# Which pressure gives GeSnO4 (P321) the wanted minimum direct gap

The target is a minimum direct gap of 2.82 eV for GeSnO4 (P321), within 0.01 eV, and the setting to find is the pressure. The runs used r2SCAN+rVV10 in VASP. The crystal structures had been relaxed with r2SCAN before these calculations. We can only run the calculations at 0, 0.5, 1 and 2 GPa.

I started at 0 GPa, which gives 2.88 eV. With the first run at the limit of the range giving a value that was too high, every remaining setting lies on one side of it. Next in line was 1 GPa, which gave 2.83 eV. That is close enough to 2.82 eV, so no further runs are needed.